A search among crystals of three elements for a given band gap

The question here is which of 13 crystals of three elements has a band gap of 2.5 eV, within 0.1 eV, where the band gap is calculated with r2SCAN+rVV10 in VASP 6.6.1 one candidate at a time. These calculations start from structures that had already been relaxed with HSE06+D3.

Each candidate's mean atomic mass is known in advance, as shown in the following table.

```
candidate	structure	mean atomic mass (u)
HfW2O8	P-3m1	61.3
YSiTe3	P-31m	100.0
As2Te2S	R-3m	87.4
HgH6C2	P2_1/c	25.6
Sc2Te2S	R-3m	75.4
SbAs3Se6	Pmc2_1	82.0
H7C11N	P2_1/c	8.1
InSbSe	Pm	105.2
C4S3Cl4	P-1	26.0
Bi2S2O	P4/nmm	99.6
Sb2TeSe2	R3m	105.8
Sb3As5Se12	Pm	84.4
MgPSe3	R-3	58.4
```

The choice is guided by a pattern seen in earlier results for crystals of three elements: a higher mean atomic mass mostly comes with a smaller band gap.

1. The search begins with HgH6C2, at 4.5 eV.
2. That is too high, so a crystal with a higher mean atomic mass is next: Sc2Te2S, whose mean atomic mass is 75.4 u. It gives 0.2 eV.
3. Drawing a straight line through the two latest results suggests a mean atomic mass of roughly 48.8 u. The closest remaining crystal is MgPSe3, at 58.4 u, which yields 2.5 eV.

This crystal meets the tolerance, and the search closes after three runs.